### Pressure needed for Al2B2AsN3 (R3m) to reach a target density

At which pressure does the density of Al2B2AsN3 (R3m) come to 4.006 g/cm³, within 0.005 g/cm³? PBE+D3(BJ) calculations in VASP 6.6.1 were used to find out. No runs could be made outside the settings 0, 1, 2 and 3 GPa.

The first run, at 0 GPa, gave 3.934 g/cm³.

The last result was too low. The next setting, 2 GPa, was chosen on the side indicated by the fact that pressure raises the density. It gave 4.008 g/cm³.

This satisfied the target value, 4.006 g/cm³, within the tolerance. The search was stopped after two runs.

An interpolation between the runs put exactly 4.006 g/cm³ at approximately 1.95 GPa.